Which of 10 crystals that contain calcium has a band gap of 4.395 eV, within 0.200 eV? The band gap is calculated for one candidate at a time with HSEsol in VASP. The calculations start from structures that had been relaxed with PBE.

The following table gives the mean atomic mass, which is known for all candidates.

| candidate | mean atomic mass (u) |
|---|---|
| CaHfTeO2 (I4mm) | 76 |
| BaCaTi2O6 (Pmm2) | 37 |
| CaCdGeSe3 (P-6) | 77 |
| CaTi2PbSeO5 (Amm2) | 50 |
| NaCaIn3P4 (P-43m) | 59 |
| BaCaTi2O6 (P4mm) | 37 |
| Ca3Ti2SnO9 (Cm) | 32 |
| Ca3Zn6BiAs3P2 (P31m) | 67 |
| CsCaCl3 (cubic perovskite) | 56 |
| Ca3SiO (Pm-3m) | 33 |

Earlier results for crystals that contain calcium show that those with a higher mean atomic mass mostly have a smaller band gap. This tendency guides the choice among the candidates. We start with CaTi2PbSeO5, which gives 2.081 eV. Because this is too low, the search moves to Ca3Ti2SnO9, a crystal with a lower mean atomic mass of 32 u. Its result is 4.443 eV. This crystal is therefore the one that was sought, and the search ends after two runs.